### Screening crystals of space group P1 for a chosen volume per atom

Among 14 crystals of space group P1, find one with a volume per atom of 11.6 Å³ (tolerance 0.5 Å³). Calculations: GFN1-xTB in tblite 0.8.0, one candidate per run. The table gives the mean atomic mass, known beforehand for all candidates.

| candidate | mean atomic mass (u) |
|---|---|
| HfSi4PbN8 | 43.58 |
| Si9Ge3N16 | 24.81 |
| Al4GaAs2P3 | 42.04 |
| Al2Ga4As3P3 | 54.21 |
| YGa9In2N12 | 46.42 |
| Al3Ga3As4P2 | 54.31 |
| Si6GeSn | 44.98 |
| Si16Ge3C | 33.96 |
| In5AsP3N | 75.60 |
| AlGa3In2AsP5 | 57.97 |
| Al2GaInP4 | 45.30 |
| SiGe | 50.36 |
| Al5InAs2P4 | 43.62 |
| AlGa3In2As3P3 | 65.29 |

Among crystals of space group P1, those with a higher mean atomic mass have mostly had a larger volume per atom in earlier results. That guides which candidate to try.

First up: Al5InAs2P4, giving 22.2 Å³. Above the target. A lower mean atomic mass is tried with Si9Ge3N16 (24.81 u), which gives 11.8 Å³. This crystal fits, so the search stops.